This report covers a search for the pressure that gives CsKCl2 (R-3m) a mean nearest-neighbour distance of 3.238 Å within 0.010 Å, based on PBEsol calculations in VASP. No settings other than 0, 2, 4 and 6 GPa can be run.

Starting at 4 GPa, the result is 3.051 Å. The result so far is too low, and pressure usually brings the atoms closer together. On that basis the search continues with 2 GPa, which returns 3.123 Å. A straight line through the last two runs reaches the target at about −1.2 GPa. The nearest available setting, 0 GPa, gives 3.232 Å. This agrees with the target within tolerance, which ends the search.